# Protocol: the biaxial strain in the (0001) plane needed for a target strain normal to the plane of NaAlO2 (R-3m)

Using SIESTA with PBE+D3, I determine at which biaxial strain in the (0001) plane the strain normal to the plane of NaAlO2 (R-3m) is -0.3 %, to within 0.1 %. I can run the calculations only at the following settings: -2.4, -1.2, +1.2 and +2.4 %.

Run 1 is at -1.2 %. It gives 0.4 %. The last run left the value too high. Given that a crystal that is stretched in a plane usually gets thinner across it, the next setting should be +2.4 %. With it I get -0.6 %.

Drawing a straight line through the last two runs puts the target at roughly +1.3 %. I take +1.2 %, the nearest available, and get -0.3 %. With this the target is met, and I close the search after three runs.

I list the complete sequence of runs below, in the order in which I performed them.

| strain (%) | normal strain (%) |
|---|---|
| -1.2 | 0.4 |
| 2.4 | -0.6 |
| 1.2 | -0.3 |